### Which of the crystals of space group Cmmm that contain gallium has the shear modulus I am after

Goal: among 13 crystals of space group Cmmm that contain gallium, one with a shear modulus of 93.1 GPa, within 3.0 GPa. I run PET-OMat-S in UPET on the candidates one after the other. I collected the mean nearest-neighbour distance of the candidates from earlier calculations:

\begin{tabular}{lr}
\hline
candidate & mean nearest-neighbour distance (Å) \\
\hline
Ta3BeGa & 2.46 \\
YScGaN3 & 2.17 \\
HfMnGa2 & 2.73 \\
Ta3ZnGa & 2.57 \\
GaIn3 & 3.19 \\
Ti2AlGa & 2.81 \\
Y2AlGaPd8 & 2.64 \\
Sc4AlGaN6 & 2.13 \\
Mn6AlGa & 2.55 \\
TaNbGa6 & 2.70 \\
GdGa2Fe & 2.61 \\
GdGa2Cu & 2.61 \\
Sc3GaN4 & 2.20 \\
\hline
\end{tabular}

I go by a trend among crystals of space group Cmmm that contain gallium: a larger mean nearest-neighbour distance usually comes with a lower shear modulus. Starting with GaIn3, I get a shear modulus of 7.0 GPa. Too low. I moved to Mn6AlGa, whose mean nearest-neighbour distance is smaller (2.55 Å), and got 62.8 GPa. A straight line through the last two results puts the target at a mean nearest-neighbour distance of about 2.20 Å. Among those left, Sc3GaN4 comes nearest (2.20 Å), and it gives 119.2 GPa. By a straight line through the last two points, the target lies at a mean nearest-neighbour distance of about 2.36 Å. Of the candidates left, Ta3BeGa is closest with 2.46 Å. It gives 92.4 GPa. This is within tolerance, so the search ends here after four runs.